From 11 crystals that contain indium, a crystal is to be identified whose minimum direct gap is 2.703 eV, within 0.090 eV. The minimum direct gap is obtained one candidate at a time from HSE06 calculations in the unnamed code. Prior to the calculations, each crystal structure had been relaxed with r2SCAN.

The table below lists the mean atomic mass of each candidate, which is already known.

| candidate | mean atomic mass (u) |
|---|---|
| AlIn2As3 (Imm2) | 80.23 |
| In2O3 (R-3c) | 55.53 |
| Ga2In2AsP3 (R3m) | 67.12 |
| InSb (zinc blende) | 118.29 |
| In2O3 (C2/m) | 55.53 |
| AlIn2P3 (Imm2) | 58.26 |
| InAs (wurtzite) | 94.87 |
| InAs (zinc blende) | 94.87 |
| InN (wurtzite) | 64.41 |
| InP (zinc blende) | 72.90 |
| InSb (wurtzite) | 118.29 |

Among crystals that contain indium, the minimum direct gap has in earlier results mostly fallen as the mean atomic mass rises, and the search is guided accordingly. The search begins with AlIn2As3. Its minimum direct gap is calculated to be 1.098 eV. The value is too low. Taking In2O3 (R-3c) next, whose mean atomic mass is 55.53 u and thus lower, gives 2.740 eV. This crystal is therefore the one sought, and the search ends.